Working out the biaxial strain in the (100) plane needed for a given density in Sc3In2N5 (Immm)

We used SIESTA with PBEsol to work out which biaxial strain in the (100) plane gave Sc3In2N5 (Immm) a density of 6.20 g/cm³, allowing 0.02 g/cm³ either way. Only the settings -1.5, 0, +1.5 and +3 % are admissible for the calculations.

At +1.5 %, the starting point, the calculation gave 5.94 g/cm³.

At this point the value was too low. We knew that stretching a crystal usually lowers its density, so we moved to -1.5 %, which gave 6.21 g/cm³.

This result was close enough to the target of 6.20 g/cm³, and the search ended after two runs.

For exactly 6.20 g/cm³, interpolating between the runs gave a setting of about -1.39 %.